**On the pressure required for a prescribed volume per atom of ZnCuSn2O4 (P4mm)**

This study seeks the pressure that brings the volume per atom of ZnCuSn2O4 (P4mm) to 14.13 Å³, within 0.03 Å³, by means of PBE+D3(BJ) calculations with VASP. Calculations could be carried out only at 0, 0.5, 1, 1.5 and 2 GPa.

At 1.5 GPa, the first result is 13.99 Å³. The current value is too low. As pressure lowers the volume per atom, the appropriate next setting is 0.5 GPa, for which the calculation returned 14.29 Å³. A straight line through the last two runs reaches the target at approximately 1.03 GPa. The nearest available setting, 1 GPa, gives 14.13 Å³. The target is thus met at 1 GPa, where the value is 14.13 Å³. In total, three runs were needed.

For reference, the complete sequence of runs is given in the following table.

| pressure (GPa) | volume per atom (Å³) |
|---|---|
| 1.5 | 13.99 |
| 0.5 | 14.29 |
| 1 | 14.13 |